# Search among crystals of three elements for a target mean nearest-neighbour distance

Question: which of 14 crystals of three elements has a mean nearest-neighbour distance of 1.758 Å, within 0.050 Å? The mean nearest-neighbour distance is calculated with SevenNet-0 in SevenNet 0.13.0, one candidate at a time. Known mean atomic mass for each candidate:

| candidate | mean atomic mass (u) |
|---|---|
| PrAl2Ag2 (P4/nmm) | 82.1 |
| In2Cd3Ag3 (Fmmm) | 111.3 |
| TiIrO4 (I-4m2) | 50.7 |
| GaIn2As3 (Imm2) | 87.4 |
| ZrHf5S2 (C2) | 131.0 |
| GaCuS2 (P3m1) | 49.3 |
| Nb4AlTe8 (F-43m) | 109.2 |
| Al5InP6 (Cm) | 36.3 |
| NbWSi4 (Cmmm) | 64.8 |
| Gd2AuBi4 (P-4m2) | 192.5 |
| SnCO4 (P2) | 32.5 |
| Ge2SiN4 (P2_1/m) | 32.8 |
| Lu5Sc3Te (P-62m) | 126.4 |
| HfZnSb (half-Heusler) | 121.9 |

Among crystals of three elements, those with a higher mean atomic mass mostly have a larger mean nearest-neighbour distance. The search uses this.

Starting with PrAl2Ag2 gives a mean nearest-neighbour distance of 2.740 Å.

Too high, so the search moves to a lower mean atomic mass. SnCO4 has 32.5 u and gives 1.532 Å.

By a straight line through the two latest results, the target lies near a mean atomic mass of 41.8 u. Al5InP6 is closest among the rest, at 36.3 u, and gives 2.390 Å.

That is too high. So the next candidate has a lower mean atomic mass: Ge2SiN4, with 32.8 u. It gives 1.787 Å.

This is the crystal searched for. The search ends.